Sought: the pressure at which Si2GeSnO8 (Immm) has a minimum direct gap of 2.336 eV, within 0.030 eV. Calculations with PBEsol in SIESTA. Of all settings, only 0, 3, 6, 9 and 12 GPa can be used for runs.

At 0 GPa the value is 1.971 eV.

With the value from the extreme setting too low, the search moves inward to 6 GPa, which gives 2.270 eV.

Still short of the target after a step the right way. At 9 GPa, further on, the result is 2.413 eV.

Between 6 GPa and 9 GPa the result passes 2.336 eV, but neither setting is close enough. Best available: 6 GPa, 2.270 eV. Estimated crossing by linear interpolation: about 7.4 GPa.